We have 8 crystals that contain scandium and want one with a maximum zone-centre phonon frequency without LO shift of 617.9 cm⁻¹, give or take 10.0 cm⁻¹. The maximum zone-centre phonon frequency without LO shift is calculated with PBEsol, using Quantum ESPRESSO 7.5, for one crystal at a time. Earlier calculations provide the bulk modulus for all candidates, listed here.

\begin{tabular}{lrr}
\hline
candidate & structure & bulk modulus (GPa) \\
\hline
LaScO3 & P-6m2 & 116.46 \\
ScCd & CsCl type & 77.79 \\
ScAl2InN4 & P4mm & 207.72 \\
Sc2AlInN4 & R3m & 212.88 \\
ScInS2 & R-3m & 54.58 \\
ScGaInN3 & P3m1 & 204.28 \\
Sc4C3 & R-3m & 122.66 \\
Sc3AlPb & Pm-3m & 50.31 \\
\hline
\end{tabular}

Earlier results for crystals that contain scandium show that those with a higher bulk modulus mostly have a higher maximum zone-centre phonon frequency without LO shift. We use this to guide the choice. We start with ScInS2. Its maximum zone-centre phonon frequency without LO shift is 315.9 cm⁻¹. We fell short, so next comes Sc4C3, whose bulk modulus of 122.66 GPa is higher. Its result is 615.7 cm⁻¹. This crystal meets the target of 617.9 cm⁻¹ within the tolerance, so it is the one we were looking for. The search took two runs.